# Picking a crystal with a set Debye temperature from crystals of space group Pmm2

The question is which of 13 crystals of space group Pmm2 has a Debye temperature of 301.9 K, within 10.0 K. The Debye temperature is calculated with SevenNet-l3i5 in SevenNet, one candidate at a time. Already known for every crystal is the mean atomic mass, given in the table below.

```json
[
  {"candidate": "TaWMo2P4", "mean atomic mass (u)": 85.07},
  {"candidate": "KLaHf2O6", "mean atomic mass (u)": 63.10},
  {"candidate": "MnCoPd3Pt3", "mean atomic mass (u)": 127.30},
  {"candidate": "TaNbNi6", "mean atomic mass (u)": 78.25},
  {"candidate": "CrMoC2", "mean atomic mass (u)": 42.99},
  {"candidate": "MnCoCu3Pd3", "mean atomic mass (u)": 77.97},
  {"candidate": "Ti2SnPb3O9", "mean atomic mass (u)": 65.34},
  {"candidate": "Zr2TeN", "mean atomic mass (u)": 81.01},
  {"candidate": "In3SbAsP", "mean atomic mass (u)": 95.35},
  {"candidate": "CoNiSiGe", "mean atomic mass (u)": 54.59},
  {"candidate": "Al4NiRh2Ir", "mean atomic mass (u)": 70.58},
  {"candidate": "FeNi2Pt", "mean atomic mass (u)": 92.08},
  {"candidate": "Ba2SrZr3O9", "mean atomic mass (u)": 52.00}
]
```

To pick the next candidate, it helps that earlier results for crystals of space group Pmm2 show the Debye temperature mostly falling as the mean atomic mass rises: a higher mean atomic mass tends to mean a lower Debye temperature. A first run on CrMoC2 yields 746.8 K. With the last result too high, MnCoPd3Pt3 follows (mean atomic mass 127.30 u, which is higher), and it gives 311.5 K. Close enough: this is the crystal that was wanted.